Search over strain along [11-20] under uniaxial stress for the density of Al3Ga2In3N8 (P3m1)

Calculations with SevenNet-0 in SevenNet 0.13.0 were used to find the strain along [11-20] under uniaxial stress at which the density of Al3Ga2In3N8 (P3m1) came to 5.451 g/cm³, to within 0.005 g/cm³. Runs were available for -2.4, -1.2, 0, +1.2 and +2.4 %, and only for these.

The run at 0 % came first and yielded 5.465 g/cm³. The value so far was too high. Because stretching a crystal usually lowers its density, the next run used +1.2 %, which gave 5.438 g/cm³. For the target of 5.451 g/cm³, the search stopped at the neighbouring settings 0 % and +1.2 %, whose results lay on opposite sides of it and outside the tolerance. Of these, +1.2 % came closer, with 5.438 g/cm³. A straight-line estimate between the two gave about +0.6 %.